We look for the biaxial strain in the (001) plane that brings the density of CaMoO4 (I4_1/a) to 4.182 g/cm³ within 0.010 g/cm³, using SevenNet-0 in SevenNet 0.13.0. Runs are possible at -2, -1, 0, +1 and +2 %, and at no other setting.

The search begins at −1 %, which gives 4.132 g/cm³.
We know that stretching a crystal usually lowers its density. With the current value too low, this points to −2 %, which yields 4.178 g/cm³.
That is close enough to the target 4.182 g/cm³, and the search ends. It takes two runs in total.